Searching crystals of space group C2/m that contain nitrogen for a target band gap

Among 12 crystals of space group C2/m that contain nitrogen, we seek one whose band gap is 2.04 eV, within 0.09 eV. Calculations with PBE in GPAW check the candidates one at a time. The structures themselves were not relaxed here. That was done before, with PBEsol. We already know the mean atomic mass of all candidates. Here it is.

\begin{tabular}{lr}
\hline
candidate & mean atomic mass (u) \\
\hline
YSc4InN6 & 38.97 \\
ScAl6GaN8 & 24.29 \\
Sc3Ga2InN6 & 39.43 \\
YSc2In3N6 & 50.61 \\
Rb4NCl & 65.22 \\
LaSc4InN6 & 43.13 \\
NbNO & 40.97 \\
YSc2Ga3N6 & 39.34 \\
ZrTiN2 & 41.78 \\
YAlN2 & 35.98 \\
ScAl3N4 & 22.74 \\
Sb4N3F3 & 58.61 \\
\hline
\end{tabular}

Earlier results for crystals of space group C2/m that contain nitrogen show a pattern. Those with a higher mean atomic mass mostly have a smaller band gap. This guides the choice of the next candidate. Sb4N3F3 comes first. It gives 0.26 eV. That is too low. So the next crystal should have a lower mean atomic mass. We pick YAlN2, with 35.98 u. It gives 2.03 eV. That does it. YAlN2 gives 2.03 eV, within range of 2.04 eV.